I search for the thickness of a film with (11-20) faces that brings the ionisation energy of MgGeN2 (P3m1) to 4.9 eV ± 0.1 eV, calculating with RPBE in SIESTA 5.4.2. I used structures that had already been relaxed with PBEsol. Runs are available at 4.8, 6.4, 8 and 9.6 Å and at no other settings.

The first run, at 9.6 Å, gives 4.4 eV. My first run used the setting at one end of the range, and its result came out too low. That leaves only settings on one side, so I ran 6.4 Å next, which gives 4.7 eV. Since the last step helped but did not suffice, I go further, to 4.8 Å, and obtain 4.9 eV. It matches the target of 4.9 eV within the tolerance. Search complete.